This search identifies, among 11 crystals that contain lithium, a crystal whose volume per atom equals 10.086 Å³ within 0.700 Å³, calculating one candidate at a time (PBE+D3(BJ), SIESTA 5.4.2). Known values of mean atomic mass for all candidates are given below.

\begin{tabular}{lr}
\hline
candidate & mean atomic mass (u) \\
\hline
Ba2NaLiP2 (P-62m) & 61.1 \\
NaLiBr2 (P4/mmm) & 47.4 \\
LiBO2 (I-42d) & 12.4 \\
NaLi3Br4 (Pm-3m) & 45.4 \\
Li6IClO2 (P4/mmm) & 23.6 \\
LiGaF4 (R-3m) & 25.4 \\
BaLiP (P-62m) & 58.4 \\
LiAlSi2N4 (I-4) & 18.3 \\
LiBr (wurtzite) & 43.4 \\
LiBr (NiAs type) & 43.4 \\
Ba2NaLiSb2 (P-62m) & 91.4 \\
\hline
\end{tabular}

Earlier results show that crystals that contain lithium with a higher mean atomic mass mostly have a larger volume per atom. The selection follows this trend.

NaLiBr2 is tried first, with a volume per atom of 23.030 Å³. Since the value lies above the target, we turn to LiBO2, whose mean atomic mass is lower at 12.4 u. It gives 7.184 Å³. The linear estimate is a mean atomic mass of about 18.8 u. LiAlSi2N4, whose mean atomic mass is 18.3 u, comes nearest and gives 9.675 Å³. With this result, the crystal matching 10.086 Å³ is found.